For Ru (hcp), the energy above the undeformed crystal depends on uniaxial strain along z. The aim is a value of 7 meV/atom, within 1 meV/atom. The calculations are done with r2SCAN in the unnamed plane-wave code. The settings at which a calculation may be performed are restricted to -3, -2.5, -2, -1.5, -1 and -0.5 %.

A first calculation at -3 % gives 28 meV/atom.

So far the result was too high. It is known that the energy rises as the crystal is deformed further. That pointed to -2 % as the next setting. The run gave 12 meV/atom.

Progress, but not enough. The next run goes further, to -1 %. The result is 3 meV/atom.

Now the target is enclosed by the runs at -2 % and -1 %. The next setting, -1.5 %, sits between them. It gives 7 meV/atom.

The target is 7 meV/atom, and this is within the tolerance. We stop here.

Below is a summary of all runs. They follow the order in which they were carried out.

```json
[
  {"strain (%)": -3, "energy above the undeformed crystal (meV/atom)": 28},
  {"strain (%)": -2, "energy above the undeformed crystal (meV/atom)": 12},
  {"strain (%)": -1, "energy above the undeformed crystal (meV/atom)": 3},
  {"strain (%)": -1.5, "energy above the undeformed crystal (meV/atom)": 7}
]
```